Objective: one of 10 crystals that contain hafnium with a mean nearest-neighbour distance of 2.714 Å, to within 0.020 Å. Method: PW91 in VASP, one candidate per run.

For guidance, the already known mean atomic mass of the candidates is tabulated below.

```
candidate	mean atomic mass (u)
HfRuN2 (P-6m2)	76.89
KLaHf2O6 (Amm2)	63.10
HfS2 (P4_2/nmc)	80.87
Ba3ZrHf2O9 (P-3m1)	66.95
KScHf2O6 (Amm2)	53.70
KHf2BiO6 (Amm2)	70.11
ZrHfO4 (P-4m2)	55.62
HfRuSe4 (P4/mmm)	99.24
BaCaHf2O6 (P4/mmm)	63.04
HfPt (CsCl type)	186.79
```

For crystals that contain hafnium, a larger mean nearest-neighbour distance is mostly found together with a higher mean atomic mass, according to earlier results. Candidates are chosen accordingly.

Initial candidate: KHf2BiO6, with 2.146 Å. The value falls short of the target. HfPt, whose mean atomic mass is higher at 186.79 u, is calculated next. It gives 2.887 Å. Since the result is too high, the next candidate has a lower mean atomic mass. HfRuSe4, with 99.24 u, gives 2.704 Å. With this result, the crystal matching the target of 2.714 Å is found.